# Which of the films that contain magnesium meets the ionisation energy requirement

We search 12 films that contain magnesium for an ionisation energy of 4.662 eV within 0.070 eV, running r2SCAN+rVV10 in VASP 6.6.1 on one candidate after another. Before these runs, PBEsol relaxes each crystal structure.

Earlier calculations give the band gap of each candidate, as listed below.

```
candidate	crystal structure	film	band gap (eV)
MgTiO3(0001)	–	9 Å, Mg at the surface	4.13
MgZnSe2(11-20)	P3m1	8.2 Å	2.96
MgO(110)	rock salt	4.5 Å	1.79
MgCd2Te3(010)	Imm2	13.7 Å	2.09
Mg3Zn5Sn2O10(11-20)	–	8 Å, Sn at the surface	2.16
Mg5TeS4(100)	I-4m2	6.2 Å	2.32
MgZn4S5(100)	I-4	12.8 Å	2.09
MgZn2S3(11-20)	R3m	7.7 Å	3.40
MgTi2SnO6(0001)	–	9 Å, Sn at the surface	3.17
MgZnO2(11-20)	–	8 Å, Mg at the surface	1.36
MgTi2GeO6(0001)	–	9 Å, Ge at the surface	2.73
MgSnN2(11-20)	R3m	6.8 Å	0.67
```

Earlier results for films that contain magnesium show that a larger band gap mostly goes with a higher ionisation energy. This guides the choice of the next candidate.

We start with MgTiO3(0001), which gives 6.346 eV. That is too high, so the next candidate has a smaller band gap: MgO(110), at 1.79 eV. It gives 4.641 eV. That result matches the target within the tolerance, and this crystal is the one the search looks for.